Problem: 15 crystals that contain sodium are candidates for an entropy at 298 K of 40 J/(K·mol of atoms), within 1 J/(K·mol of atoms). We calculate them one by one with PET-OMAD-S in UPET 0.3.1. Start from mean nearest-neighbour distance, known for each candidate from earlier calculations.

| candidate | structure | mean nearest-neighbour distance (Å) |
|---|---|---|
| K7NaS4 | P-43m | 3.11 |
| NaSnN | P6_3mc | 2.30 |
| NaScO2 | R-3m | 2.20 |
| NaInSe2 | R-3m | 2.82 |
| NaPN2 | I-42d | 1.84 |
| Na4MgZn3As4 | I-42m | 2.73 |
| NaI | rock salt | 3.20 |
| NaInS2 | R-3m | 2.70 |
| Na3Sb | P6_3/mmc | 3.11 |
| Na2HgO2 | I4/mmm | 2.12 |
| Na3LuY2S6 | C2/m | 2.74 |
| Na2AuSn | F-43m | 3.00 |
| Na2AgSn | F-43m | 3.04 |
| NaLi2Y3S6 | C2/m | 2.70 |
| NaInO2 | R-3m | 2.27 |

Earlier results for crystals that contain sodium show mean nearest-neighbour distance and entropy at 298 K mostly rising together: a larger mean nearest-neighbour distance, a higher entropy at 298 K. The next candidate is chosen accordingly.

The search begins with Na4MgZn3As4, giving 37 J/(K·mol of atoms). This is too low, so a crystal with a larger mean nearest-neighbour distance comes next: NaInSe2, with a mean nearest-neighbour distance of 2.82 Å. It gives 40 J/(K·mol of atoms). Its value matches 40 J/(K·mol of atoms) within the tolerance, so this is the crystal looked for.